### Locating a crystal with a chosen net spin moment per atom among crystals that contain iron

Which of 12 crystals that contain iron has a net spin moment per atom of 0.504 μB, within 0.040 μB? We answer this by calculating one candidate at a time with PBEsol in VASP 6.6.1.

The following table gives, for each candidate, the density of states near the Fermi level as found in earlier calculations.

\begin{tabular}{lr}
\hline
candidate & DOS within 0.2 eV of the Fermi level (states/eV per atom) \\
\hline
AlGaFe3 (R-3m) & 0.720 \\
CsFe2SiAs (I4mm) & 0.843 \\
FeNiB2 (I-4m2) & 0.605 \\
TaFeSn2O6 (Fm-3m) & 0.158 \\
Ti2FeNiO6 (R3) & 0.668 \\
NdFeAsO (P4/nmm) & 1.935 \\
Fe2SnPbO6 (Fm-3m) & 0.406 \\
GaFe2Au (Heusler) & 0.946 \\
LaLuFe2O6 (R32) & 0.557 \\
MnFe (CsCl type) & 1.137 \\
FePd (P-3m1) & 1.025 \\
CdFe2SiO6 (P-3m1) & 0.445 \\
\hline
\end{tabular}

The choice is guided by earlier results for crystals that contain iron. In those, crystals with a higher density of states near the Fermi level mostly show a larger net spin moment per atom.

We start with MnFe and obtain a net spin moment per atom of 1.520 μB. Too high. The next candidate should have a lower density of states near the Fermi level, so we take TaFeSn2O6, whose density of states near the Fermi level is 0.158 states/eV per atom. Result: 0.491 μB. Hence this crystal is the one we set out to find, and the search ends.